# Finding the right thickness of a film with (100) faces for a chosen mean nearest-neighbour distance in LiCu3 (I4/mmm)

For LiCu3 (I4/mmm), the aim is a mean nearest-neighbour distance of 2.495 Å, within 0.003 Å. The question is what thickness of a film with (100) faces gets there, and PBE calculations in SIESTA answer it. Runs are possible at 3.6, 5.5, 7.3 and 9.1 Å, and at no other settings.

The first run, at 7.3 Å, gives 2.505 Å. Too high, then. To learn which way the value moves, a second calculation at 9.1 Å follows, and it yields 2.509 Å. Moving that way only made things worse. On the other side, at 5.5 Å, the value is 2.495 Å. Close enough: the search is complete.